The question is which of 12 crystals of two elements has a maximum zone-centre phonon frequency without LO shift of 220 cm⁻¹, within 20 cm⁻¹. The maximum zone-centre phonon frequency without LO shift is calculated with SevenNet-l3i5 in SevenNet 0.13.0, one candidate at a time.

The table below lists the mean nearest-neighbour distance of each candidate, as known from earlier calculations.

```
candidate    structure  mean nearest-neighbour distance (Å)
NiCu            P4/mmm                                2.505
Cu2O             Pn-3m                                1.853
Ni3Pd           P2_1/m                                2.487
GaN           wurtzite                                1.966
NaAu2      cubic Laves                                2.977
PtRu5              R32                                2.675
TaNb              Cmmm                                2.872
PdPt2        CdI2 type                                2.805
HgSe            P3_221                                2.550
NbP            WC type                                2.552
WMo          CsCl type                                2.752
Zr3O2             R-3c                                2.276
```

Among crystals of two elements, a larger mean nearest-neighbour distance mostly goes with a lower maximum zone-centre phonon frequency without LO shift, at least in earlier results. That is a useful guide here.

For Cu2O, the first candidate, the calculation gives 567 cm⁻¹.

With the last result too high, HgSe follows (mean nearest-neighbour distance 2.550 Å, which is larger), and it gives 216 cm⁻¹.

This crystal matches 220 cm⁻¹ within tolerance, which ends the search.